The goal here is to find, among 11 crystals of space group Fm-3m that contain bromine, one with a bulk modulus of 31 GPa, within 3 GPa. Candidates were calculated one after another with PBEsol in VASP.

The volume per atom of each candidate is known from earlier calculations and listed below.

| candidate | volume per atom (Å³) |
|---|---|
| Cs2PtBr6 | 33.259 |
| KBa2BrO6 | 14.802 |
| Cs2InSbBr6 | 38.066 |
| Ba2LiBrO6 | 12.839 |
| K2SnBr6 | 32.401 |
| Rb2SnBr6 | 33.341 |
| Cs2InAgBr6 | 32.510 |
| Rb2TeBr6 | 34.158 |
| Cs2AgAsBr6 | 31.537 |
| Cs2TeBr6 | 35.661 |
| Cs2SnBr6 | 35.056 |

Earlier data on crystals of space group Fm-3m that contain bromine point the way here. Those with a larger volume per atom mostly show a lower bulk modulus. The search begins with Cs2TeBr6, which gives 12 GPa. The value falls short, which points to a crystal with a smaller volume per atom. Next is K2SnBr6 (32.401 Å³), giving 14 GPa. Below the target, so the search turns to a smaller volume per atom. For Cs2AgAsBr6, with a volume per atom of 31.537 Å³, the result is 30 GPa. This crystal meets the target of 31 GPa and is the one we wanted. The search took three runs.